Target: a minimum direct gap of 1.355 eV, within 0.090 eV, among 14 crystals that contain mercury. Each candidate is calculated separately with rev-vdW-DF2 in VASP 6.6.1. The formation energy of each candidate, known from earlier calculations, is listed below.

| candidate | structure | formation energy (eV/atom) |
|---|---|---|
| HgSbI2N | Amm2 | 0.2759 |
| HgPbSe2 | Cm | -0.2225 |
| ZnHgSe2 | P-3m1 | -0.2619 |
| Li2MgHgF6 | P4/mmm | -2.3868 |
| HgPbSeS | P6_3mc | -0.2689 |
| Hg2WO4 | C2/c | -1.4624 |
| HgPI2N | Amm2 | 0.0346 |
| HgPbS2 | P3m1 | -0.2041 |
| HgWSO6 | P-42_1m | -1.3323 |
| Hg3Bi2S2Cl8 | C2/m | -0.8449 |
| MgHgO2 | R-3m | -1.6890 |
| HgPb2I6 | P3m1 | -0.7900 |
| Hg4TeSO8 | P2 | -0.8237 |
| HgSe | Pnma | -0.1034 |

Trend for crystals that contain mercury from earlier results: higher formation energy, mostly smaller minimum direct gap. The search follows this trend.

First, MgHgO2 is calculated, giving 2.275 eV. Too high. Moving to a higher formation energy, Hg3Bi2S2Cl8 (-0.8449 eV/atom) is calculated next and gives 2.900 eV. With Hg3Bi2S2Cl8 the result moved away from the target. The dependence on formation energy is only approximate, and further candidates are tried. Since the result exceeds the target, the search turns to HgSbI2N, whose formation energy is higher, at 0.2759 eV/atom. Its result is 1.418 eV. This is within the tolerance of the target, so this crystal is the one sought.